This search looks for the biaxial strain in the (001) plane that brings the mean nearest-neighbour distance of ZrTi3Si3Ge (Pm) to 2.509 Å (tolerance 0.002 Å). Calculations use PBEsol in VASP. The available settings are limited to -1.6, -0.8, 0, +0.8 and +1.6 %, and the answer must be sought among these.

The first run, at +0.8 %, gives 2.532 Å. With the value too high and knowing that stretching a crystal usually moves its atoms apart, we step over to -0.8 %. That run gives 2.510 Å. That matches 2.509 Å within the tolerance. Search finished.